The goal is the strain along [001] under uniaxial stress at which Ca4ZnO5 (I4/mmm) has a mean nearest-neighbour distance of 2.288 Å, to within 0.001 Å. Each run uses PET-OMat-S in UPET. Only -0.8, 0, +0.8 and +1.6 % are open to calculation.

A first calculation at +0.8 % gives 2.281 Å.

So far the result is too low. We know that stretching a crystal usually moves its atoms apart. That points to +1.6 %, which gives 2.288 Å.

Close enough to the target of 2.288 Å. The search ends after two runs.